Calculations with PBEsol in GPAW are used to find the share of As replaced by P at which ZnSnAs2 (I-42d) has a formation energy of -0.1806 eV/atom, to within 0.0020 eV/atom. Calculations are available for 0, 25, 50, 75 and 100 % only.

A first run at 0 % gives -0.1502 eV/atom.

A value that is too high was obtained in the first run, which used the extreme setting. Only one side is therefore left, and 50 % is run next, giving -0.1697 eV/atom.

The target is estimated at about 78 % by a straight line through the last two points. A run at 75 %, the nearest available setting, gives -0.1802 eV/atom.

The target is thus met within the tolerance after three runs.